**Finding the share of C replaced by N at which HfC (rock salt) reaches a target transverse speed of sound**

The aim is the share of C replaced by N that brings the transverse speed of sound of HfC (rock salt) to 2.187 km/s, within 0.040 km/s. Calculations with CHGNet 0.3.0 in the chgnet package answer this. Computations were restricted to 0, 25, 50, 75 and 100 %.

The first run, at 50 %, gives 2.398 km/s.

Too high, but with one run the direction is unknown. A second run at 75 % gives 2.209 km/s. This is within tolerance of the target, and the search ends.